### Finding the pressure that gives MgTiO3 (R-3) the wanted Grüneisen parameter

At which pressure does the Grüneisen parameter of MgTiO3 (R-3) reach 1.29, within 0.01? We answered this with calculations using PBEsol in VASP. The available runs are restricted to 0, 2.5, 5 and 7.5 GPa, and intermediate settings were not computed.

The search began at 0 GPa, where the value is 1.39.

With the first run at an extreme setting giving too high a value, there was only one way to go, and 5 GPa was run next, giving 1.29.

With this the target of 1.29 is met within the tolerance, and the search is complete.